### Identification of a crystal with the required maximum zone-centre phonon frequency without LO shift among crystals that contain sulfur

The search covers 13 crystals that contain sulfur, with a target maximum zone-centre phonon frequency without LO shift of 465.41 cm⁻¹ and a tolerance of 9.00 cm⁻¹. Calculations are made with MACE-MPA-0+D3(BJ) in MACE 0.3.16, one candidate at a time.

The mean nearest-neighbour distance of each candidate is known from earlier calculations and is listed below.

```
candidate,structure,mean nearest-neighbour distance (Å)
Ga4TeSe2S,P3m1,2.46
MgZn2CdS4,Pm,2.37
Cd4Pb2SeS5,P3m1,2.63
CsLuS2O8,C2/m,1.68
ZrSn2Se3S3,Cm,2.61
ZrHfVS6,P3m1,2.49
Sb4Te3S3,C2/m,2.78
W3Se2S4,Cm,2.43
Al2SeS,P-3m1,2.38
LiGaS2,Pmn2_1,2.25
ZnHgSeS,P3m1,2.42
In2SeS,P6_3mc,2.60
Sb4Te3S3,P2/m,2.78
```

The choice is guided by a trend seen in earlier results for crystals that contain sulfur: as the mean nearest-neighbour distance rises, the maximum zone-centre phonon frequency without LO shift mostly falls.

For ZnHgSeS, the first candidate, the maximum zone-centre phonon frequency without LO shift comes out as 290.77 cm⁻¹. This is too low, so a crystal with a smaller mean nearest-neighbour distance is taken next: LiGaS2, with 2.25 Å. It gives 462.21 cm⁻¹. With two runs made in total, this crystal is identified as the one sought.